The task is to find, among 10 crystals that contain lanthanum, a crystal with a minimum direct gap of 4.025 eV give or take 0.100 eV. We work through the candidates one by one, using PBE+D3 in SIESTA 5.4.2. For the geometry, we relied on structures that had already been relaxed with PBEsol.

We already know the mean atomic mass of all candidates, as the following table shows.

| candidate | structure | mean atomic mass (u) |
|---|---|---|
| LaBO3 | Pnma | 39.5 |
| KLaAu4O8 | I-4 | 78.1 |
| LaAlO3 | R-3c | 42.8 |
| NaLaAu4O8 | I-4 | 77.0 |
| NaLaSn2O6 | I-42m | 49.5 |
| CsLaAu4O8 | I-4 | 84.8 |
| LaLuO3 | P2_1/m | 72.4 |
| NaLaO2 | R-3m | 48.5 |
| La2ZnO4 | I4/mmm | 58.2 |
| RbLaAu4O8 | I-4 | 81.4 |

Earlier results for crystals that contain lanthanum show that those with a higher mean atomic mass mostly have a smaller minimum direct gap. We use this to guide the choice among the candidates.

The search opens with CsLaAu4O8, whose calculated minimum direct gap is 1.465 eV. Too low. The next candidate should have a lower mean atomic mass, so we pick NaLaSn2O6, with 49.5 u, and get 1.847 eV. We are too low, which points to a crystal with a lower mean atomic mass. With 39.5 u, LaBO3 fits, and it gives 4.828 eV. A linear estimate from the last two results suggests a mean atomic mass of roughly 42.2 u. LaAlO3, with 42.8 u, is the nearest candidate left, and its result is 4.071 eV. This is the crystal we were looking for.